In this section I look for the strain along [100] under uniaxial stress that brings the uniaxial stress of Ta3NbO10 (P1) to 4.4 GPa, within 0.5 GPa, with calculations done in VASP at the PBEsol level. Only the settings -3, -1.5, +1.5 and +3 % were available for the runs.

I started with a run at +1.5 %, which gives 2.4 GPa. Physics gives a clear hint here: more stretching needs more tensile stress. With the value too low, the next setting to try was +3 %, and it produced 4.7 GPa. This meets the target of 4.4 GPa within the tolerance, which brought the search to an end. Interpolation between the runs places exactly 4.4 GPa at roughly +2.80 %.